Calculations with SIESTA 5.4.2 at the vdW-DF-C09 level were carried out candidate by candidate to find which of 15 crystals that contain tellurium has a density of 6.173 g/cm³ within 0.090 g/cm³. The previously known mean atomic masses of the candidates are collected in the following table.

| candidate | mean atomic mass (u) |
|---|---|
| Al2TeSe (R3m) | 65 |
| GeBiSbTe4 (I-4m2) | 131 |
| AlInTe2 (I4/mcm) | 99 |
| In2TeSe (P6_3mc) | 109 |
| Sb2Te3 (R-3m) | 125 |
| GaTe (P6_3mc) | 99 |
| Ga2TeSe (R3m) | 87 |
| Mo2Te3Se (Pmn2_1) | 109 |
| Pb2TeSe (Pmc2_1) | 155 |
| CdHgTeS (P3m1) | 118 |
| WMoTeS3 (P2_1/m) | 84 |
| LaTe3 (Cmcm) | 130 |
| Ge2Bi2Te4S (R3m) | 123 |
| Zn2HgTe3 (I-4m2) | 119 |
| Sb2Te2Se (R-3m) | 116 |

In earlier results for crystals that contain tellurium, crystals with a higher mean atomic mass mostly had a higher density as well, which guides the selection here. The first candidate is Ge2Bi2Te4S, with a calculated density of 6.798 g/cm³. With the result above the target, we turned to In2TeSe, whose mean atomic mass of 109 u is lower, and found 5.566 g/cm³. On a linear estimate from the two most recent results, the target corresponds to a mean atomic mass near 116 u. The closest remaining candidate is Sb2Te2Se, at 116 u. Its result is 6.205 g/cm³. As this value agrees with 6.173 g/cm³ within the tolerance, this is the crystal sought, and the search ends here.